It is to be determined at which biaxial strain in the (100) plane the mean nearest-neighbour distance of ZrGe3O8 (C222) reaches 1.922 Å, within 0.001 Å. This is answered by calculations with PET-OMat-S in UPET. Calculations can be performed only at -3, -2, -1 and 0 %.

The search is started at 0 %, where 1.930 Å is found. So far the result is too high. It is known that stretching a crystal usually moves its atoms apart. The search is therefore moved to -1 %, and 1.926 Å is obtained. A straight line through the last two runs reaches the target at about -2.0 %. The nearest available setting, -2 %, is used next and gives 1.922 Å. With this result inside the tolerance, the search is complete after three runs.